The task is to find, among 11 crystals that contain manganese, a crystal whose Debye temperature is 305.43 K to within 9.00 K. The Debye temperature is computed with PET-OMat-S in UPET, one crystal after another. Below is the mean atomic mass of each candidate, known before the search starts.

```
candidate	mean atomic mass (u)
Sr3Mn2O8 (R-3m)	38.5
ZrMnOsW (I-4m2)	130.1
MnFeNi5Pt (Imma)	74.9
MnFeCoNi (P4mm)	57.1
Mn2CoCuSb2 (R3m)	79.3
Mn2AlSb (P2_1)	64.7
Mn2CoCuGeSn (P3m1)	70.6
ZrMnOsMo (I-4m2)	108.1
MnAl4HgSe8 (F-43m)	71.1
Mn2NiPt (Pmmm)	90.9
Sr2MnFeO6 (Fm-3m)	38.2
```

For crystals that contain manganese, earlier results suggest a simple rule: a higher mean atomic mass usually means a lower Debye temperature. We let this rule steer the search. For Sr2MnFeO6, the first crystal we calculate, the Debye temperature is 558.93 K. The value exceeds the target, so ZrMnOsMo, with a higher mean atomic mass of 108.1 u, comes next and gives 307.15 K. The search ends here, since this is the crystal we wanted.